Setting the mean nearest-neighbour distance of YNbGe2O8 (I-4) by varying the strain along [100] under uniaxial stress

At which strain along [100] under uniaxial stress does the mean nearest-neighbour distance of YNbGe2O8 (I-4) reach 1.862 Å, within 0.001 Å? Calculations with SevenNet-l3i5 in SevenNet 0.13.0 answer this. Runs can only be done at -2, -1, 0, +1 and +2 %. Nothing in between is available.

Starting at -2 %, the calculation returns 1.852 Å.

We know that stretching a crystal usually moves its atoms apart. With the value so far too low, the next setting to try is -1 %. It gives 1.854 Å.

The linear estimate from the last two runs puts the target near +3.0 %. We run at +2 %, the closest setting, and obtain 1.862 Å.

With 1.862 Å at +2 %, the target is reached.